## Choice of biaxial strain in the (001) plane for a target mean nearest-neighbour distance of WSiGe (Cmmm)

The aim is to find the biaxial strain in the (001) plane at which the mean nearest-neighbour distance of WSiGe (Cmmm) reaches 2.6418 Å, within 0.0050 Å. Calculations with PBE in VASP 6.6.1 are used. Only the settings -2.4, -1.2, 0, +1.2 and +2.4 % are accessible to the calculations.

A first run at +2.4 % gives 2.6636 Å. As the value is too high and stretching a crystal usually moves its atoms apart, the next run uses 0 %. The result is 2.6512 Å. Continuing in the same direction, a run at −1.2 % gives 2.6282 Å. Settings −1.2 % and 0 % are neighbours, and their results lie on either side of the target, 2.6418 Å. Neither is within tolerance, so no setting qualifies. The closest result is 2.6512 Å, for 0 %, and a straight line between the two reaches the target at about −0.5 %.